Which of 13 crystals that contain vanadium has a formation energy of -0.42 eV/atom, within 0.10 eV/atom? The formation energy was calculated with PBEsol in GPAW, one candidate at a time.

For each candidate the mean atomic mass is already known. It is listed here.

```
candidate  structure  mean atomic mass (u)
TaNbVC3         Imm2                  60.1
ZrV2          I4/mmm                  64.4
NbVN2           Pmm2                  43.0
VCd2Ge        P4/mmm                  87.1
Ta2VC3           P-6                  74.8
HfNb2VO8        Pmmm                  45.3
TaVC            P3m1                  81.3
Hf2NbVO8        C222                  52.4
TaNbV2O8       P-4m2                  42.0
Ta3V7C6        P-62m                  60.7
NbV2C           Cmcm                  51.7
VW2Si3Ge3         Cm                  80.1
V5Ge3         I4/mcm                  59.1
```

Earlier data on crystals that contain vanadium point the way here. Those with a higher mean atomic mass mostly show a higher formation energy. Starting with Ta2VC3, the calculated formation energy is -0.04 eV/atom. Too high, so we looked for a lower mean atomic mass. The choice is ZrV2, whose mean atomic mass is 64.4 u, and the result is 0.09 eV/atom. Contrary to the rule of thumb, ZrV2 took the value further from the target. The mean atomic mass is evidently not the only factor, so the search carries on. Since the value is too high, the next candidate should have a lower mean atomic mass. That is V5Ge3, at 59.1 u, and it yields -0.44 eV/atom. That matches the target of -0.42 eV/atom, and the search ends with this crystal.